**A screen of crystals of space group R3m that contain sulfur for a chosen band gap**

Calculations with mBJ in VASP, performed for one candidate at a time, were used to find which of 9 crystals of space group R3m that contain sulfur has a band gap of 1.4 eV, within 0.2 eV. The crystal structures used here had previously been relaxed with PBEsol.

The mean atomic mass of each candidate is already known and listed below.

| candidate | mean atomic mass (u) |
|---|---|
| Sn4SeS7 | 64.85 |
| ZnPbSeS | 95.90 |
| Rb2CdSeSO6 | 44.58 |
| CsKZnS2O6 | 36.14 |
| Cd2SeS | 83.96 |
| GePbSeS | 97.72 |
| SnPbSeS | 109.24 |
| HgPbSeS | 129.71 |
| ZnS | 48.72 |

In earlier results for crystals of space group R3m that contain sulfur, those with a higher mean atomic mass were mostly found to have a smaller band gap, and the candidates were selected accordingly.

We began with SnPbSeS, whose band gap comes out as 0.2 eV.

Being too low, the value calls for a lower mean atomic mass. For ZnPbSeS, with 95.90 u, the result is 0.7 eV.

Following the linear estimate of about 77.22 u for the mean atomic mass, the next candidate was Cd2SeS (83.96 u), which yields 2.1 eV.

With the results in hand and the search rule applied, the wanted crystal is expected to have a mean atomic mass between 83.96 u and 95.90 u. Among the candidates not yet tried, none lies in that range, and the search therefore ends here. The closest value was found for ZnPbSeS, namely 0.7 eV.